Using PET-OMAD-S in UPET, we calculate the density of 11 crystals that contain bromine one at a time until we find one at 2.911 g/cm³, within 0.100 g/cm³.

Below is the mean atomic mass of each candidate, which is available before any of the new calculations.

```
candidate            mean atomic mass (u)
Sr4IBr7 (Cm)                           86
KNaBr2 (P4/mmm)                        55
In2IBr (Cm)                           109
Rb4Br3F (Pm-3m)                        75
K4BrCl3 (Pm-3m)                        43
CaMgAsBr (Pmm2)                        55
Pt2BrN (P-4m2)                        121
CsRbSnI4Br2 (I-4m2)                   112
CsSnI2Br (P4/mmm)                     117
AgBr (zinc blende)                     94
Cu2IBr (P-4m2)                         83
```

Earlier results for crystals that contain bromine show that those with a higher mean atomic mass mostly have a higher density. We use this to guide the choice of candidates. For the first candidate, In2IBr, the result is 5.565 g/cm³. That is too high, so the next candidate should have a lower mean atomic mass. We chose Cu2IBr, whose mean atomic mass is 83 u, and it gives 5.757 g/cm³. This is a step away from the target. Cu2IBr does not follow the rule of thumb, so the mean atomic mass cannot be the whole story. Since the value is too high, we picked KNaBr2, which has a lower mean atomic mass of 55 u. The result is 2.959 g/cm³. With this value inside the tolerance, the search is complete and this crystal is the answer.